The aim is to find, among 11 crystals of three elements, a crystal whose minimum direct gap equals 1.2 eV to within 0.1 eV. Candidates are evaluated successively by G0W0@PBEsol calculations with VASP 6.6.1. All calculations were performed on structures previously relaxed at the PBE+D3(BJ) level. The following table gives the known mean atomic mass for all candidates.

```
candidate,structure,mean atomic mass (u)
Ga2SeS,P6_3mc,62.62
CdH2O2,P-3m1,29.28
SnSeS,P3m1,76.58
SnSO,P-4m2,55.59
PtSnS4,P-3m1,73.67
GaInSe2,P-6m2,85.62
AlGaO3,R3m,28.94
Ge2CO2,I-4m2,37.85
GaBP2,R3m,35.62
In2SeS,P-3m1,85.17
ZrHf2S6,P-3m1,71.17
```

The choice of the next candidate is informed by earlier results for crystals of three elements, in which the minimum direct gap tends to be smaller where the mean atomic mass is higher. The initial candidate, AlGaO3, returns a minimum direct gap of 3.9 eV. The result being too high, the search proceeds to GaInSe2, whose mean atomic mass of 85.62 u is higher. It returns 1.2 eV. This crystal is therefore the one sought, and the search ends after two runs.